**Matching a target ionisation energy within a set of sheets that contain zirconium**

Calculations with HSE06@PBE, performed in GPAW 26.7.0 for one candidate at a time, are used to find which of 10 sheets that contain zirconium has an ionisation energy of 6.48 eV to within 0.05 eV. Prior to these calculations, all structures were relaxed with r2SCAN+D3(BJ).

Values of the band gap from earlier calculations are listed below for all candidates.

```
candidate           form  band gap (eV)
Zr2Hf3S10   single layer            2.2
ZrHf2Se6    single layer            1.4
ZrMo2O8         2 layers            5.0
ZrHfSe4         2 layers            1.3
ZrS3            2 layers            2.2
ZrHf2Se5S   single layer            1.5
ZrHf2Se2S4  single layer            1.8
ZrSn2S6     single layer            1.9
ZrHf3Se3S5      2 layers            1.5
ZrS2        single layer            2.2
```

Among sheets that contain zirconium, a larger band gap has in earlier results mostly gone with a higher ionisation energy, and the selection is guided accordingly.

1. For ZrHf2Se6, the first candidate, the ionisation energy comes out as 6.01 eV.
2. The value is below the target. A larger band gap is therefore sought, and ZrHf2Se2S4 (1.8 eV) is calculated next, giving 6.48 eV.

It is thus the crystal that was sought, and the search ends here.